## Dependence of the volume per atom of YAlO3 (R-3c) on biaxial strain in the (0001) plane

This section finds the biaxial strain in the (0001) plane giving YAlO3 (R-3c) a volume per atom of 10.100 Å³, within 0.040 Å³, using PBE calculations in VASP. Runs exist for -1.5, 0, +1.5 and +3 % only. Other settings are not covered.

The first run, at +1.5 %, gives 10.599 Å³. Value so far: too high. Physically, stretching a crystal usually gives it more volume. The search therefore moves to 0 %, with the result 10.360 Å³.

From the last two points, a straight line predicts the target at about −1.6 %. Running at −1.5 %, the nearest available value, gives 10.128 Å³. This value meets the target within the tolerance, and the search is finished after three runs.